### A target elastic constant C11 sought within crystals of four elements

This entry records the search for a crystal, among 13 crystals of four elements, with an elastic constant C11 of 93.9 GPa, within 10.0 GPa. The elastic constant C11 is calculated with PET-OMat-S in UPET 0.3.1, one candidate at a time.

Earlier calculations provide the mean nearest-neighbour distance for every candidate, as given in the following table.

```
candidate    structure  mean nearest-neighbour distance (Å)
Hf4BS2N          P-3m1                               2.3962
CuAgPdSn         F-43m                               2.7906
Al3B3PN5          P3m1                               1.7027
ScAl2GaN4        P-42m                               1.9527
InAgAuPd          P3m1                               2.8047
Ga2In3As3P2        R3m                               2.5299
Zn5HgTe4Se2       P3m1                               2.6018
LiZrSiP         P4/nmm                               2.5636
Cr4CdCoO8        F-43m                               2.0325
MgZn2Hg3Te6       P3m1                               2.7816
Mg2Co3Ni3C2      P-4m2                               2.0472
ZrHf2CN2          P3m1                               2.2641
Sc2Co3Ru3C2      P-4m2                               2.1233
```

Previous results for crystals of four elements suggest that the elastic constant C11 is mostly lower when the mean nearest-neighbour distance is larger, and the candidates are chosen accordingly. The initial calculation, for Cr4CdCoO8, returns 225.3 GPa. With the value too high, Hf4BS2N is chosen next for its larger mean nearest-neighbour distance of 2.3962 Å. The calculation returns 270.6 GPa. The result for Hf4BS2N runs against the expected trend, moving away from the target. The mean nearest-neighbour distance therefore offers only partial guidance, and the search continues. With the value too high, InAgAuPd is chosen next for its larger mean nearest-neighbour distance of 2.8047 Å. The calculation returns 90.8 GPa. This lies within the tolerance around the target of 93.9 GPa, so this crystal is the one sought. The search required three runs.